At which pressure does the volume per atom of HfTiPb2O6 (P4mm) hit 12.3 Å³, within 0.1 Å³? We find out by running PET-OMat-S calculations in UPET 0.3.1. For this study, runs are limited to 0, 5, 10, 15 and 20 GPa, with nothing in between.

First up is 0 GPa, giving 13.8 Å³. So far the result is too high. We know that pressure lowers the volume per atom, so that points to 10 GPa as the next setting. It gives 12.8 Å³.

A linear estimate from the last two points puts the target near 15.0 GPa, so we run the closest setting, 15 GPa, and get 12.5 Å³. The straight line through the two most recent runs hits the target around 18.3 GPa. At 20 GPa, the nearest available setting, we get 12.2 Å³. That result is within the tolerance, which wraps up the search after four runs.